Tuning the lattice parameter c of Al2GaInO6 (R3) by pressure

I ask at which pressure the lattice parameter c of Al2GaInO6 (R3) reaches 13.41 Å, within 0.01 Å, and answer it with PBE calculations in Quantum ESPRESSO. Only the settings 0, 2, 4 and 6 GPa are open to calculation.

At 0 GPa the result is 13.57 Å. Because pressure usually shortens the lattice parameters, a value that is too high tells me which side to search. I choose 4 GPa and obtain 13.46 Å. A straight line through the last two runs reaches the target at about 5.8 GPa. The nearest setting available is 6 GPa, which gives 13.41 Å. This result lies close enough to 13.41 Å, and the search ends after three runs.